We wish to determine the biaxial strain in the (0001) plane for which MoTe2 (P6_3/mmc) has a strain normal to the plane of 1.105 %, allowing a tolerance of 0.100 %. Each trial is a calculation with rev-vdW-DF2, carried out in VASP. The admissible settings for a run are -2, -1, +1 and +2 %. No other values can be treated.

Starting at +1 %, we obtain -0.511 %. Because a crystal that is stretched in a plane usually gets thinner across it, a result that is too low tells us on which side of the current setting to look. The next run uses -1 % and yields 0.527 %. Drawing a straight line through the two most recent points, we expect the target at roughly -2.1 %. The closest setting we can use is -2 %. It gives 1.075 %. This value is close enough to 1.105 %, and the search is complete after three runs.